At which pressure does GaAs (wurtzite) reach a minimum direct gap of 0.35 eV, to within 0.03 eV? This is settled by AM05 calculations run in Elk. Before these calculations, all crystal structures had been relaxed with PBE. Available settings for the runs: 0, 1.5, 3, 4.5 and 6 GPa, and no others.

The search starts at 0 GPa, which gives 0.17 eV.

With the starting run at the edge of the range and its value too low, all remaining candidates lie on one side. Result for 1.5 GPa: 0.33 eV. That is within tolerance, so the search stops here.